Searching among films with (11-20) faces for a wanted ionisation energy

Our question: among 13 films with (11-20) faces, which one has an ionisation energy of 5.51 eV, to within 0.07 eV? Each candidate is calculated separately with PBE in the unnamed plane-wave code. Earlier calculations give the band gap for every candidate, as shown in the following table.

| candidate | crystal structure | film | band gap (eV) |
|---|---|---|---|
| Ga3InSb4(11-20) | R3m | 4.5 Å | 1.0 |
| CdPbSeS(11-20) | R3m | 10.6 Å | 1.6 |
| Li4CuAgSb2(11-20) | R3m | 4.6 Å | 0.4 |
| ScAlO3(11-20) | R3c | 5.1 Å | 3.8 |
| KBrO3(11-20) | R3m | 18.1 Å | 4.1 |
| Y2ScAlO6(11-20) | P-6m2 | 7.1 Å | 3.2 |
| AlGa2In2Sb5(11-20) | R3m | 4.5 Å | 1.1 |
| Al5As3P2(11-20) | R3m | 6.0 Å | 0.4 |
| LiCuS(11-20) | P6_3/mmc | 9.7 Å | 2.1 |
| Li2TaSbO6(11-20) | R-3 | 5.2 Å | 2.5 |
| InTlP2(11-20) | R3m | 4.3 Å | 1.4 |
| Zn3GeO4(11-20) | R3m | 6.8 Å | 0.8 |
| La2AlFeO6(11-20) | R-3 | 8.3 Å | 0.3 |

When we look at earlier results for films with (11-20) faces, a larger band gap tends to go with a higher ionisation energy. That gives us a sensible way to choose. To begin, we take ScAlO3(11-20), which gives 6.42 eV. Too high. The next candidate should have a smaller band gap, so we take Li2TaSbO6(11-20), at 2.5 eV, and get 6.62 eV. The rule of thumb did not hold for Li2TaSbO6(11-20), whose result moved away from the target. Other things besides the band gap play a role, so the search goes on. To bring the value down toward the target, we try Ga3InSb4(11-20), with a smaller band gap of 1.0 eV. The result is 4.83 eV. A linear estimate from the last two results suggests a band gap of about 1.6 eV. Among the crystals still left, CdPbSeS(11-20) is nearest, at 1.6 eV. Its result is 5.21 eV. From a linear estimate through the last two points, the target lay near a band gap of 2.1 eV. The nearest candidate left was LiCuS(11-20), with 2.1 eV. Its result was 5.50 eV. We are now close enough to the target of 5.51 eV, and this crystal is the one we wanted.